To find the share of Na replaced by Li for which the volume per atom of NaBiS2 (R-3m) is 24.554 Å³ (within 0.100 Å³), I ran a series of optB88-vdW calculations in SIESTA 5.4.2. Only 0, 33.3, 66.7 and 100 % can be used as settings.

A first run at 33.3 % results in 23.751 Å³. The result falls short of the target, but from one run I cannot tell whether to increase or decrease the setting. A second run at 66.7 % gives 22.882 Å³. A linear estimate from the last two points gives about 2 %, so I chose the nearest available setting, 0 %. This yields 24.541 Å³. That is close enough to the target of 24.554 Å³, and no further runs were needed.

I summarize every run from this section in the following table, in the order in which it was made.

| share replaced (%) | volume per atom (Å³) |
|---|---|
| 33.3 | 23.751 |
| 66.7 | 22.882 |
| 0 | 24.541 |